Using VASP 6.6.1 with r2SCAN, we search for the share of Cu replaced by V at which Cu (fcc) reaches a density of states near the Fermi level of 0.28 states/eV per atom, within 0.01 states/eV per atom. Calculations are available only at the following settings: 0, 3.7, 6.25 and 12.5 %.

At 3.7 %, the first calculation gives 0.36 states/eV per atom. Too high, then. One result alone does not show the direction, so the next run is at 0 %. The result is 0.28 states/eV per atom. This is within the tolerance of the target, so the search ends here.